### Density of ScInN2 (R3m) as a function of biaxial strain in the (0001) plane

A series of PBEsol calculations with VASP was used to identify the biaxial strain in the (0001) plane at which the density of ScInN2 (R3m) comes to 5.31 g/cm³, within 0.01 g/cm³. Calculations are available only at the following settings: -1.6, -0.8, 0, +0.8 and +1.6 %.

The search started at 0 % with a result of 5.26 g/cm³. Because stretching a crystal usually lowers its density, a value that is too low indicates on which side the target lies. The next run was therefore made at -1.6 % and yielded 5.36 g/cm³. A straight line through the last two runs reaches the target at about -0.80 %. The nearest available setting, -0.8 %, gives 5.31 g/cm³. With the target of 5.31 g/cm³ reproduced within the tolerance, the search is complete.